## Target shear modulus within crystals of space group P-3c1

Calculations with MACE-MPA-0 in MACE, one candidate at a time, look for a shear modulus of 25.09 GPa within 0.50 GPa among 8 crystals of space group P-3c1. Earlier calculations give the mean nearest-neighbour distance of each candidate:

```
candidate   mean nearest-neighbour distance (Å)
CaIn2Si2O8                               1.7566
CaSc2Si2O8                               1.7494
BaSc2Si2O8                               1.7783
MgSc2Si2O8                               1.7272
Sc2CdSi2O8                               1.7446
Mg4Ta2Se9                                2.5998
CaGa2Si2O8                               1.7230
Mg4Ta2S9                                 2.4471
```

For crystals of space group P-3c1, earlier results link a larger mean nearest-neighbour distance mostly to a lower shear modulus. The choice of candidates follows this.

1. For CaIn2Si2O8, the first candidate, shear modulus is 26.32 GPa.
2. The result is too high, which points to a larger mean nearest-neighbour distance. The next candidate is therefore BaSc2Si2O8, with a mean nearest-neighbour distance of 1.7783 Å, and it gives 24.87 GPa.

Match found after two runs: this crystal meets 25.09 GPa within tolerance.